**Finding the strain along [1-100] under uniaxial stress that gives ZrHfCrN3 (P3m1) a chosen density**

Using PBEsol in VASP 6.6.1, we look for the strain along [1-100] under uniaxial stress that brings the density of ZrHfCrN3 (P3m1) to 9.613 g/cm³, within 0.005 g/cm³. You may choose only among -0.75, 0, +0.75 and +1.5 %, since no other settings can be run.

As a starting point, we take +1.5 %. The result is 9.552 g/cm³.

At this point the value is too low. It is known that stretching a crystal usually lowers its density, so the search moves to +0.75 %. The result there is 9.583 g/cm³.

Following a straight line through the last two points, the target should lie near +0.02 %. So the next run is at 0 %, the closest setting, and gives 9.615 g/cm³.

This is within the tolerance, so the search ends after three runs.